The biaxial strain in the (100) plane at which the volume per atom of AlBN2 (Cm) equals 8.72 Å³, to within 0.02 Å³, is found by calculations in SIESTA with LDA. Only the following settings are available for calculation: -1.6, -0.8, 0, +0.8 and +1.6 %.

Starting at 0 % gives 8.79 Å³. With the value too high, the next setting is chosen on the side indicated by physics: stretching a crystal usually gives it more volume. This gives -1.6 %, with the result 8.63 Å³. A line through the last two points meets the target at about -0.70 %. The run at -0.8 %, the nearest setting, yields 8.71 Å³. The result lies within the tolerance, and the search stops here, after three runs.